The objective was an ionisation energy of 6.377 eV (tolerance 0.010 eV) for Zr4Se3S5 (single layer), adjusted through the biaxial strain in its plane. Runs were done in VASP with r2SCAN. All calculations used structures previously relaxed at the PBEsol level. Runs were restricted to 0, +0.8, +1.6 and +3.2 %.

A first calculation at 0 % returned 6.238 eV. The initial setting was at one end of the range, and the result was too low. All remaining candidates lay on one side of it. The next run used +1.6 % and gave 6.372 eV. That value lay within the tolerance, and the search was closed.